## Finding the biaxial strain in the (001) plane at which Ga3InAs4 (Amm2) reaches a target mean nearest-neighbour distance

In this protocol the biaxial strain in the (001) plane is varied until the mean nearest-neighbour distance of Ga3InAs4 (Amm2), calculated with r2SCAN in VASP, matches 2.4889 Å within 0.0020 Å. Only the settings 0, +1.5, +3 and +4.5 % are admissible in the runs, which means that the search proceeds over these values alone.

At +4.5 %, the starting point of the search, the result is 2.5164 Å.

As the current result is too high and stretching a crystal usually moves its atoms apart, the search continues on the side this indicates, with +3 %. That run gives 2.5018 Å.

The linear estimate from the last two runs places the target at roughly +1.7 %, so the next run is made at +1.5 %, the nearest setting available. It gives 2.4892 Å.

With this value inside the tolerance, the search is complete after three runs.